Which of the crystals of two elements has the wanted minimum direct gap

This entry searches 9 crystals of two elements for one with a minimum direct gap of 8.3 eV, allowing 0.1 eV. I calculate candidates in turn with AM05, using ABINIT 10.8.3.

For each candidate, the table below lists the mean nearest-neighbour distance from earlier calculations.

```
candidate  structure  mean nearest-neighbour distance (Å)
ScF3       ReO3 type                                 2.02
BN          wurtzite                                 1.56
BN         rock salt                                 1.74
BeSe        wurtzite                                 2.22
BeO         wurtzite                                 1.64
BN         NiAs type                                 1.75
BeS         wurtzite                                 2.10
NaCl       rock salt                                 2.85
BeTe        wurtzite                                 2.43
```

Among crystals of two elements, the mean nearest-neighbour distance and the minimum direct gap have mostly moved in opposite directions in earlier results: where the mean nearest-neighbour distance is larger, the minimum direct gap is usually smaller. The search uses this as a guide.

First candidate: BN (rock salt), with a minimum direct gap of 5.9 eV.

Since the value is too low, a smaller mean nearest-neighbour distance is needed. BN (wurtzite) has 1.56 Å and gives 8.3 eV.

With this, the crystal that meets the target of 8.3 eV is found, and the search ends.